Matching a desired minimum direct gap across crystals of space group I-42m

Calculations with VASP at the HSE06 level are applied to 17 crystals of space group I-42m, one at a time, to find a crystal whose minimum direct gap is 0.6 eV within 0.1 eV. Structural relaxation preceded the calculations and was performed with r2SCAN. Listed below is the known mean atomic mass of each candidate crystal.

| candidate | mean atomic mass (u) |
|---|---|
| Cu2HgGeS4 | 66.1 |
| ZnBeSi2As4 | 53.8 |
| Zn2AlCuS4 | 43.7 |
| ScGaCu2S4 | 46.3 |
| GaInCu2S4 | 55.0 |
| Mg2AlAuTe4 | 97.9 |
| MgIn2Se4 | 81.4 |
| GaCu2BS4 | 42.0 |
| MgCd3S4 | 61.2 |
| Zn2AgBO4 | 39.2 |
| Cu2ZnSnS4 | 54.9 |
| ZrHf2TiO8 | 52.0 |
| Ag2HgSiTe4 | 119.4 |
| Zn2GaCuTe4 | 96.8 |
| Mg2InAgS4 | 49.9 |
| ZnCu2GeSe4 | 72.6 |
| Ga4SbAsP2 | 67.2 |

For crystals of space group I-42m, earlier results show that the mean atomic mass and the minimum direct gap mostly move in opposite directions, with a higher mean atomic mass usually coinciding with a smaller minimum direct gap, and the search made use of this. MgCd3S4 is taken as the first candidate and yields 2.7 eV. The value lies above the target, which points to a candidate whose mean atomic mass is higher. For Mg2AlAuTe4, with 97.9 u, the result is 2.0 eV. Because the last value is too high, Ag2HgSiTe4 is chosen next for its higher mean atomic mass of 119.4 u, yielding 0.6 eV. As this result meets the target within the tolerance, this crystal is the one being looked for, and the search was complete after three runs.